# Tuning the mean nearest-neighbour distance of HgSnSe2 (Cm) by biaxial strain in the (001) plane

At what biaxial strain in the (001) plane would the mean nearest-neighbour distance of HgSnSe2 (Cm) reach 2.664 Å, within 0.001 Å? Calculations with PBE+D3(BJ) in VASP were used to find out. Only a fixed set of settings was available for the simulations: -0.5, 0, +0.5 and +1 %.

Starting at -0.5 %, the calculation returned 2.660 Å. With the current value too low, the search drew on a basic fact: stretching a crystal usually moves its atoms apart. Following it, the next run was made at +0.5 % and gave 2.669 Å. The last two runs, joined by a straight line, pointed to roughly -0.06 %. At 0 %, the closest setting on offer, the result was 2.664 Å. That was close enough to 2.664 Å, and the search ended after three runs.